Here the task is to find the biaxial strain in the (110) plane that brings the minimum optical phonon frequency of Na2Se (antifluorite) to 153.0 cm⁻¹, with a tolerance of 0.9 cm⁻¹. The runs are done with PBEsol in VASP 6.6.1. The runs I have available cover -1, 0, +1 and +2 % and nothing in between.

At 0 % I obtain 160.7 cm⁻¹. So far the result is too high, but one point alone does not show the direction. At +1 % I obtain 152.9 cm⁻¹.

This is near enough to 153.0 cm⁻¹, and the search is finished. Interpolating between the runs, I would expect exactly 153.0 cm⁻¹ at about +0.99 %.